Task: find the biaxial strain in the (100) plane at which AlGa3In2N6 (Cm) has a volume per atom of 12.675 Å³ (tolerance 0.030 Å³). Method: MACE-MPA-0+D3(BJ), in MACE. Restriction: the setting is limited to -1.2, 0, +1.2 and +2.4 %.

First result, at 0 %, is 12.476 Å³.

The value so far is too low. Since stretching a crystal usually gives it more volume, the next setting is +1.2 %, on the side this indicates. It gives 12.658 Å³.

This is close enough to the target, and the search ends here after two runs.